## Finding the pressure that gives Sn3Se2S (P-3m1) a wanted volume per atom

At which pressure does the volume per atom of Sn3Se2S (P-3m1) reach 25.405 Å³, within 0.100 Å³? We answer this with MACE-MPA-0 calculations in MACE 0.3.16. Keep in mind that runs can be done at 0, 1.5, 3 and 4.5 GPa and nowhere in between.

The first run, at 0 GPa, gives 26.820 Å³. The current value is too high. Since pressure lowers the volume per atom, we choose 3 GPa, and the result is 25.432 Å³. 25.432 Å³ at 3 GPa meets the target. In total we needed two runs.